A target lattice parameter a for CuSbSO (R3m): search over the pressure

For CuSbSO (R3m), a lattice parameter a of 3.8320 Å is wanted, within 0.0040 Å. The pressure that gives it is found from PBE calculations in VASP 6.6.1. The runs are limited to 0, 2, 4 and 8 GPa.

The search is started at 0 GPa. The result is 3.9034 Å. The present value is too high. The side to search is set by a known relation: pressure usually shortens the lattice parameters. Accordingly 4 GPa is used. It yields 3.8649 Å. The target is placed at about 7.4 GPa by a straight line through the last two runs. The run at 8 GPa, the nearest setting, gives 3.8317 Å. The result is close enough to 3.8320 Å, and the search is complete.

The runs are collected in the table below. They are given in the order in which they were carried out.

\begin{tabular}{lr}
\hline
pressure (GPa) & a (Å) \\
\hline
0 & 3.9034 \\
4 & 3.8649 \\
8 & 3.8317 \\
\hline
\end{tabular}